# Effect of biaxial strain in the (0001) plane on the minimum optical phonon frequency of Si (R-3)

At what biaxial strain in the (0001) plane does the minimum optical phonon frequency of Si (R-3) come to 115.1 cm⁻¹, within 0.6 cm⁻¹? Calculations with PBEsol in VASP answer this. The runs are restricted to -1, -0.5, 0, +0.5 and +1 %.

The search starts at +0.5 %, with 122.2 cm⁻¹.

This is too high, and the direction is not yet known, so a second run is made at 0 %, giving 119.5 cm⁻¹.

By a straight line through the two latest runs, the target lies at about -0.81 %, so -1 % is next, giving 113.5 cm⁻¹.

A straight line through the last two runs reaches the target at about -0.73 %, and the nearest available setting, -0.5 %, gives 116.5 cm⁻¹.

The target of 115.1 cm⁻¹ falls between the results of the neighbouring settings -1 % and -0.5 %, and the search ends without a setting that meets it. Linear interpolation suggests about -0.73 %. Of the two, -0.5 % is closer, with 116.5 cm⁻¹.